Which of 13 crystals of space group R3m has a minimum optical phonon frequency of 44 cm⁻¹, within a tolerance of 3 cm⁻¹? To answer this, the minimum optical phonon frequency of individual candidates is calculated in turn with r2SCAN in the unnamed plane-wave code.

Previous calculations have established the volume per atom of each candidate. The table below presents these values.

| candidate | volume per atom (Å³) |
|---|---|
| Ga3B2Sb5 | 24.40 |
| Ga3In2Sb5 | 31.38 |
| In5As3P2 | 27.37 |
| Cd5Se4S | 28.13 |
| InBSbP | 21.91 |
| YSc3InN5 | 12.27 |
| ZnBeS2 | 16.98 |
| AlGa2In2P5 | 22.46 |
| AlGa3InN5 | 11.98 |
| Zn2SeS | 21.13 |
| In3BAs2P2 | 23.50 |
| LiInTe2 | 33.12 |
| Cs4CdAsP | 47.11 |

In selecting candidates, use is made of the observation, based on earlier results for crystals of space group R3m, that a larger volume per atom is mostly associated with a lower minimum optical phonon frequency. The search begins with In3BAs2P2, for which the calculation gives 38 cm⁻¹. The result is below the target, which points to a crystal with a smaller volume per atom. For Zn2SeS, with a volume per atom of 21.13 Å³, the value obtained is 46 cm⁻¹. With this result, the crystal sought has been found, the target of 44 cm⁻¹ having been met after two runs.